**Dependence of the volume per atom of Co2NiMo2 (I4/mmm) on biaxial strain in the (110) plane**

For Co2NiMo2 (I4/mmm), the biaxial strain in the (110) plane is varied until the volume per atom is within 0.01 Å³ of 12.80 Å³. All runs use CHGNet 0.3.0 in the chgnet package. The permitted settings are 0, +0.75, +1.5 and +2.25 %. No other values can be requested.

At 0 %, the first calculation yields 12.76 Å³. +1.5 % is chosen next. The value so far is too low, and stretching a crystal usually gives it more volume. The run with +1.5 % gives 12.83 Å³.

Fitting a straight line to the last two results puts the target near +0.86 %. The run at +0.75 %, the closest available setting, gives 12.80 Å³. The result matches 12.80 Å³ within the tolerance. The search ends after three runs.